The task is to find the strain along [100] under uniaxial stress that puts the volume per atom of Si2SnO6 (C2) at 14.121 Å³, with a tolerance of 0.020 Å³. We calculate with PET-MAD-S 1.6, using UPET 0.3.1. The available settings are -3, -1.5, 0, +1.5 and +3 %. There are no runs at any other setting.

First run, at -1.5 %: 14.168 Å³.

The value so far is too high. Since stretching a crystal usually gives it more volume, the next setting to try is -3 %, on the side that this points to. It gives 14.079 Å³. -3 % and -1.5 % are neighbouring settings, and the target of 14.121 Å³ lies between their results. Neither result is within the tolerance, so no setting qualifies. The closest is -3 %, at 14.079 Å³. A straight line between the two results reaches 14.121 Å³ at about -2.3 %.